# Setting pressure to obtain a target volume per atom for YNbO4 (I-4m2)

This search looked for the pressure that brought the volume per atom of YNbO4 (I-4m2) to 13.6 Å³, with a tolerance of 0.1 Å³, using PBEsol in VASP. Calculations could be carried out only at 0, 4, 8 and 12 GPa.

A first calculation was made at 0 GPa. The result was 14.5 Å³.

Because pressure lowers the volume per atom, a result that was too high indicated which side to search next. The workflow ran 4 GPa and obtained 14.2 Å³.

A straight line through the last two runs reached the target at about 12.0 GPa. The nearest setting available was 12 GPa, which gave 13.6 Å³.

This was within the tolerance of the target, and the search ended after three runs.

For reference, the runs described above are listed below in the order in which they were made.

| pressure (GPa) | volume per atom (Å³) |
|---|---|
| 0 | 14.5 |
| 4 | 14.2 |
| 12 | 13.6 |